Screening crystals that contain nitrogen for a chosen cohesive energy

Goal: among 13 crystals that contain nitrogen, find one whose cohesive energy is 4.17 eV/atom within 0.06 eV/atom. Calculations use AFQMC in the unnamed code, one crystal at a time. Before the calculations, the structures were relaxed with HSE06. The table lists the known mean atomic mass of every candidate.

```
candidate          mean atomic mass (u)
MgZnC2N4 (P2/m)                    21.2
PNO (I2_12_12_1)                   20.3
AsNO (I2_12_12_1)                  35.0
BePbN2 (I-42d)                     61.1
AgTeCN (R3m)                       65.4
MgCN2 (R-3m)                       16.1
AgCSN (R3m)                        41.5
BeCN2 (I-42d)                      12.3
MgGeN2 (R-3m)                      31.2
CdCN2 (R-3m)                       38.1
BeGeN2 (I-42d)                     27.4
ZnCN2 (R-3m)                       26.4
HgCN2 (R-3m)                       60.2
```

In crystals that contain nitrogen, a lower cohesive energy mostly goes with a higher mean atomic mass, according to earlier results. This guides the search.

We start with AgTeCN, which gives 4.00 eV/atom.

The value is below the target. We move to a lower mean atomic mass and try BePbN2 (61.1 u), which gives 4.17 eV/atom.

This is the crystal we wanted. We stop here.